The question is which of 11 crystals that contain tin has an effective hole mass of 0.86 mₑ, within 0.04 mₑ. It is answered by calculating the effective hole mass of the candidates one by one, with GLLB-SC in GPAW. The structures were not relaxed in these calculations. They had already been relaxed with PBEsol. The table below gives the minimum direct gap for each candidate, as obtained in earlier calculations.

```
candidate,structure,minimum direct gap (eV)
Si7Sn3,Imm2,0.76
SnPbO3,cubic perovskite,4.70
GeSn3O8,P2/m,2.90
SiSnS4,I-4,3.90
Zn2SnS3,P3m1,1.74
Si5SnC6,Pm,2.13
ZnSnSeS,R3m,1.81
Hf2Sn2SeS7,P1,0.74
SnPb2TeSe2,I4mm,0.45
Sn3N4,I-43d,1.26
HfSn3Se2S6,Cm,1.19
```

Among crystals that contain tin, a larger minimum direct gap has mostly been found together with a larger effective hole mass in earlier results. The search is guided by this rule.

The first candidate is GeSn3O8, for which an effective hole mass of 1.79 mₑ is obtained. A smaller minimum direct gap should bring the value down, so SnPb2TeSe2 is chosen, with 0.45 eV. Its result is 0.17 mₑ. From the last two results, a straight line suggests a minimum direct gap of about 1.49 eV. The candidate closest to this is Sn3N4, with 1.26 eV, and a value of 0.95 mₑ is found. A straight line through the last two results puts the target at a minimum direct gap of about 1.17 eV. Of the remaining candidates, HfSn3Se2S6 comes nearest, with 1.19 eV, and gives 0.88 mₑ. The crystal that was sought has thus been found.